The task is to find, among 9 films that contain gallium, a crystal with a minimum direct gap of 0.40 eV, within 0.05 eV. Each candidate is calculated in turn with PBEsol in the unnamed code.

Here is the mean nearest-neighbour distance of each candidate, as found in earlier calculations.

```
candidate,crystal structure,film,mean nearest-neighbour distance (Å)
GaInS2(100),Pmn2_1,9.4 Å,2.33
AlGaInAs3(110),C222_1,16.5 Å,2.52
Ga2InSb2As(11-20),P3m1,8.6 Å,2.58
ScZnGaO4(11-20),R3m,4.9 Å,1.91
AlGa2In2P5(010),Cm,7.9 Å,2.38
GaN(11-20),wurtzite,14.3 Å,1.91
ZnGa2S4(101),I-42m,4.6 Å,2.19
GaAlP2(010),Pmc2_1,20.0 Å,2.34
ZnGaAgSe3(010),Cm,8.0 Å,2.41
```

We let earlier results for films that contain gallium guide the choice. In those, the ones with a larger mean nearest-neighbour distance mostly have a smaller minimum direct gap. The first candidate is AlGa2In2P5(010), with a minimum direct gap of 1.44 eV. Since the result is above the target, we pick a crystal with a larger mean nearest-neighbour distance, namely AlGaInAs3(110) (2.52 Å). It gives 0.38 eV. This crystal is the one we were looking for, and the search stops here.